**Targeting a specified band gap in Zn2SeS (P-4m2) through control of biaxial strain in the (001) plane**

This search seeks the biaxial strain in the (001) plane for which Zn2SeS (P-4m2) has a band gap of 1.568 eV, with a tolerance of 0.010 eV. Each run is a PBE+D3(BJ) calculation performed in VASP. Calculations are available only at the following settings: 0, +1.5, +3 and +4.5 %.

A first calculation is made at 0 % and returns 1.627 eV. The first run used the extreme setting, and the value it gave is too high. Only settings on one side of the range remain, so +3 % is tried next. It gives 1.459 eV. A linear estimate from the last two runs places the target near +1.1 %. The closest setting available is +1.5 %, which yields 1.575 eV. This is within the tolerance around the target, and no further runs are needed. The search required three runs in total.

All runs of this study are tabulated below in the order of their execution.

\begin{tabular}{lr}
\hline
strain (\%) & band gap (eV) \\
\hline
0 & 1.627 \\
3 & 1.459 \\
1.5 & 1.575 \\
\hline
\end{tabular}